## Selection by density among crystals of space group P6_3/mmc

Calculations with PBEsol in the unnamed code are used to identify, among 15 crystals of space group P6_3/mmc, a crystal with a density of 7.5 g/cm³, within 0.3 g/cm³. Candidates are taken one at a time. For each candidate, the mean atomic mass is known in advance. The values are:

```
candidate	mean atomic mass (u)
Ti3AlN2	33
Ta4MnS8	80
AlCuO2	31
Sc2Si	39
Li2GeC	25
Ru3Mo	100
Ti3Ag	63
Fe2Pb	106
Ti2RuC	52
Na3Sb	48
Ti2GaN	45
Zn2AlInO5	39
SnPb3	185
V2GeC	47
Ba2Mn2As2O	79
```

In selecting candidates, use was made of the observation that crystals of space group P6_3/mmc with a higher mean atomic mass mostly have a higher density, according to earlier results.

V2GeC is calculated first and gives 6.7 g/cm³. The value falls short of the target. The next candidate therefore has a higher mean atomic mass: Ti2RuC, at 52 u, which gives 7.0 g/cm³. The result lies below the target, so Ti3Ag, whose mean atomic mass is higher at 63 u, is calculated next. It yields 6.3 g/cm³. For Ti3Ag, the value departs from the target against the expected trend. This shows that other factors besides the mean atomic mass play a part. The search continues. Since the result is too low, Ta4MnS8 is chosen next for its higher mean atomic mass of 80 u. Its calculated value is 7.7 g/cm³. As the result lies within the tolerance, the search ended with this crystal.